Target density of Ca4Li2ZnCd (R-3m) and the corresponding biaxial strain in the (0001) plane

Calculations with PET-MAD-S 1.6 in UPET were used to find the biaxial strain in the (0001) plane at which Ca4Li2ZnCd (R-3m) attains a density of 2.70 g/cm³, within 0.01 g/cm³. Only the values -3, -1.5, 0, +1.5 and +3 % can be sampled in the calculations.

The calculation at 0 %, the first of the series, gave 2.65 g/cm³.

Because stretching a crystal usually lowers its density, a value that is too low indicates on which side the next setting should lie. Accordingly, -1.5 % was tried, with a result of 2.70 g/cm³. The value agrees with the target of 2.70 g/cm³ within the tolerance, and the search was therefore stopped after two runs.